At what share of W replaced by Mo does the band gap of WS2 (single layer) reach 1.823 eV, to within 0.010 eV? This is answered with a series of revPBE calculations in PySCF 2.15.1. These calculations start from structures that had already been relaxed with PBE. Calculations can be carried out only at 0, 25, 50, 75 and 100 %, so any answer is restricted to these settings.

The first run, at 75 %, gives 1.637 eV. The value is below the target. With only one point, the direction is not yet known, so the next run is at 25 %, giving 1.743 eV. The step was not large enough. Going on to 0 % gives 1.829 eV. The result is close enough to 1.823 eV, and the search stops here after three runs.